# Finding the biaxial strain in the (0001) plane that gives BiFeO3 (R3c) a target mean nearest-neighbour distance

This search looks for the biaxial strain in the (0001) plane at which BiFeO3 (R3c) reaches a mean nearest-neighbour distance of 2.017 Å, within 0.001 Å. I ran the calculations with PBEsol in VASP. In this setup, runs are possible only at 0, +1.2, +2.4 and +3.6 %.

I began with a run at +3.6 %, which gave 2.029 Å. So far the result is too high. It is known that stretching a crystal usually moves its atoms apart. On that basis I continued with +2.4 %, which gave 2.023 Å. From a straight line through the last two runs I expected the target near +1.2 %. The run at +1.2 %, the nearest setting, gave 2.017 Å. The result lies within the tolerance of the target, so no further runs are needed.